Finding the biaxial strain in the (001) plane that gives NiAg4PdSn2 (Pm) the in-plane stress I want

Which biaxial strain in the (001) plane brings the in-plane stress of NiAg4PdSn2 (Pm) to -2.3 GPa, within 0.3 GPa, can be answered with PBEsol calculations in Quantum ESPRESSO, and that is what was done here. Keep in mind that the available settings are limited to -2, -1, +1 and +2 %.

A first calculation at -1 % comes out at -1.2 GPa. Because more stretching needs more tensile stress, a result that is too high points toward -2 %. Running that setting gives -2.4 GPa. That is within the tolerance of the target, so the search stops here.